## The strain along a shortest lattice vector under uniaxial stress required for a target band gap in Ga4In2Se3S3 (single layer)

At which strain along a shortest lattice vector under uniaxial stress does Ga4In2Se3S3 (single layer) attain a band gap of 2.765 eV, to within 0.030 eV? This was determined from HSE06@PBE calculations performed with GPAW. These calculations were performed on structures relaxed earlier with PBEsol. Calculations are available only at the following settings: 0, +1.5, +3 and +6 %.

The first setting, 0 %, gives a value of 2.822 eV. The first run used the extreme setting and returned a value that was too high. This left settings on a single side of it, of which +3 % was tried next. The result was 2.534 eV. The runs at 0 % and +3 % enclose the target, and the next run, at +1.5 %, gives 2.679 eV. Although the target of 2.765 eV is bracketed by the results at the adjacent settings 0 % and +1.5 %, neither result lies within the tolerance. Of the two, 0 % comes closest, giving 2.822 eV. Interpolating linearly between them places the target near +0.6 %.